## How to screen crystals of three elements for a target density

Here we look for a crystal with a density of 3.48 g/cm³, within 0.10 g/cm³, among 11 crystals of three elements. One candidate at a time is calculated with r2SCAN using VASP.

As a starting point, the known mean atomic mass of every candidate is listed in the table below.

```
candidate,mean atomic mass (u)
Al2AsP (Pmn2_1),40
Si2Sn3Pb3 (Pmm2),129
Ti3WSi4 (Pmm2),55
SnClF (P4/nmm),58
GePbP2 (I-42d),85
CuAsN2 (I-42d),42
FeSbO4 (Cmmm),40
Sc3AlO (Pm-3m),36
InAg2Au (P3m1),132
InBAs2 (P-4m2),69
WTeO6 (P2_1),51
```

For crystals of three elements, earlier results show a common pattern: when the mean atomic mass is higher, the density is mostly higher as well. Let's use that to pick candidates.

To start, we calculate WTeO6 and obtain 6.51 g/cm³. Because the result is too high, we choose Sc3AlO, whose mean atomic mass of 36 u is lower. Its result is 3.51 g/cm³. This crystal matches the target, which ends the search after two runs.